Finding the biaxial strain in the (100) plane that gives Ga2AsP (P-4m2) a chosen volume per atom

At which biaxial strain in the (100) plane does the volume per atom of Ga2AsP (P-4m2) come to 22.6 Å³? The tolerance is 0.1 Å³. To answer this, I ran PBE calculations in VASP. The set of possible settings is -1, 0, +1 and +2 %, and no others can be run.

The search begins at 0 %. Here the result is 22.2 Å³.

So far the result is too low. Since stretching a crystal usually gives it more volume, the next setting should be +1 %. The run with +1 % gives 22.6 Å³. The result matches 22.6 Å³ within the tolerance. So the search stops after two runs.